### Biaxial strain in the (100) plane required for a given minimum direct gap in AlH3O3 (P2_1/c)

At what biaxial strain in the (100) plane does the minimum direct gap of AlH3O3 (P2_1/c) come to 5.649 eV, within 0.010 eV? Calculations with PBEsol+D3(BJ) in GPAW answer this. The calculations use structures relaxed earlier with PBE+D3(BJ). Results are available solely for -3, -2, -1 and 0 %.

The first run, at -1 %, gives 5.573 eV. This is too low, and the direction is not yet known, so a second run is made at -2 %, giving 5.655 eV. This is within the tolerance of the target, and the search ends.